This search looks for the biaxial strain in the (100) plane that gives LaLuAl2O6 (Imm2) a volume per atom of 10.19 Å³, within 0.01 Å³. All runs use PBEsol in VASP. The available settings are -1.5, -1, -0.5 and 0 %. No others can be run.

First setting 0 %. The value comes out as 10.41 Å³.
The result is too high. From physics, stretching a crystal usually gives it more volume. That points to −0.5 % as the next setting. −0.5 % gives 10.33 Å³.
The last two points on a straight line give about −1.38 % for the target. The run goes to −1.5 %, the nearest option, and gives 10.19 Å³.
This is within the tolerance. The search ends here.